The aim was to find, among 11 crystals that contain zirconium, one whose band gap is 3.6 eV to within 0.1 eV, calculating candidates one after another with vdW-DF3-opt1 in Quantum ESPRESSO.

Earlier calculations give the volume per atom of each candidate, listed below.

```
candidate,volume per atom (Å³)
ZrO2 (P2_1/c),11.70
ZrZnN2 (P3m1),12.17
Zr2TeSeS2 (Pm),24.96
ZrS3 (P2_1/m),20.44
ZrHfO4 (I4_1/a),11.05
Ba3ZrSn2O9 (P-3m1),14.37
BaZrO3 (I4/mcm),14.75
BaSrZr2O6 (I-42m),14.25
ZrPtGe2 (P4/nmm),17.11
ZrAl2Ru (F-43m),15.77
BaZrO3 (cubic perovskite),14.75
```

Since crystals that contain zirconium with a larger volume per atom have mostly shown a smaller band gap in earlier results, the candidates are chosen with this in mind.

The search began with Ba3ZrSn2O9, with a result of 2.6 eV. The result is under the target, so the next choice was ZrO2, with its smaller volume per atom of 11.70 Å³. It gives 3.6 eV. With this the target of 3.6 eV is met within the tolerance, and this crystal is the answer.